### Screening crystals of space group Pmm2 that contain tin for a target volume per atom

Among 9 crystals of space group Pmm2 that contain tin, a crystal with a volume per atom of 17.99 Å³, within 0.40 Å³, was sought. Candidates were calculated one after another using PBEsol in VASP 6.6.1. For each candidate, the mean atomic mass was known beforehand:

```
candidate    mean atomic mass (u)
AlCuSn2O6                   42.39
NbAg5Sn2                   108.71
SiSnC2                      42.70
GaCuSn2O6                   46.67
Zn3SnTeSe2S                 79.06
InCuSn2O6                   51.18
TaSiSnC                     84.94
ZrTi2SnO8                   36.14
ZnIn2SnP4                   67.20
```

For crystals of space group Pmm2 that contain tin, earlier results indicated that volume per atom mostly rose with mean atomic mass, with a higher mean atomic mass giving a larger volume per atom. Candidates were chosen accordingly.

1. TaSiSnC was calculated first and gave 16.53 Å³.
2. To bring the value up toward the target, NbAg5Sn2 was taken next for its higher mean atomic mass of 108.71 u. The result was 18.27 Å³.

This crystal was accepted as the one sought, which ended the search.